Task: find the strain along [1-100] under uniaxial stress that brings the transverse strain of GaN (wurtzite) to 0.665 %. The result may deviate by 0.060 %. We compute with PET-OMAD-S in UPET. The available settings are -2.4, -1.2, +1.2 and +2.4 %. No others can be used.

First run: at +2.4 %, the value is -0.569 %.
The value so far is too low. We know that a crystal that is stretched in one direction usually shrinks across it. The next setting is therefore +1.2 %. It gives -0.287 %.
From the last two runs, a straight line gives about -2.9 %. We take -2.4 %, the nearest setting. It returns 0.632 %.
The target of 0.665 % is met within the tolerance. The search stops here.